The question is which of 10 point defects in crystals that contain nitrogen has a substitution energy of 5.5 eV, within 0.2 eV. The substitution energy is calculated for one candidate at a time with r2SCAN in the unnamed code. Values of the change in volume per atom are available for every candidate from prior calculations. They are given in the table.

| candidate | crystal structure | defect | change in volume (%) |
|---|---|---|---|
| BaN2 | C2/c | C-doped, cell of 24 atoms | 1.504 |
| Sc3In2N5 | C2/m | Pb-doped, cell of 30 atoms | 1.997 |
| Al3GaIn2N6 | P3m1 | Si-doped, cell of 36 atoms | 4.466 |
| WMoN2 | P3m1 | S-doped, cell of 32 atoms | 2.763 |
| AgCSN | Pnnm | Te-doped, cell of 32 atoms | 3.917 |
| ZnAlNO | Pmc2_1 | As-doped, cell of 32 atoms | 5.079 |
| AlGaB4N6 | Cm | Zn-doped, cell of 72 atoms | 0.200 |
| Sc4In3N7 | C2/m | Cd-doped, cell of 28 atoms | 0.441 |
| ZrVN2 | P-3m1 | Nb-doped, −4.5% biaxial strain in the (0001) plane, cell of 36 atoms | -0.253 |
| Mg3WN4 | Pmn2_1 | V-doped, cell of 32 atoms | -0.890 |

In earlier results for point defects in crystals that contain nitrogen, the change in volume per atom and the substitution energy mostly rise together, a larger change in volume per atom corresponding to a higher substitution energy. This trend directs the search.

C-doped BaN2 is calculated first and gives 0.0 eV.

This is too low, so a crystal with a larger change in volume per atom is taken next: As-doped ZnAlNO, with a change in volume per atom of 5.079 %. It gives 7.5 eV.

By a linear estimate, the target corresponds to a change in volume per atom of about 4.126 %. The candidate nearest to this, Te-doped AgCSN at 3.917 %, yields 0.8 eV.

A straight line through the last two results places the target at a change in volume per atom of about 4.732 %. Of the remaining candidates, Si-doped Al3GaIn2N6 comes nearest (4.466 %), and it gives 5.4 eV.

The crystal thus meets the target of 5.5 eV, and no further candidate is examined.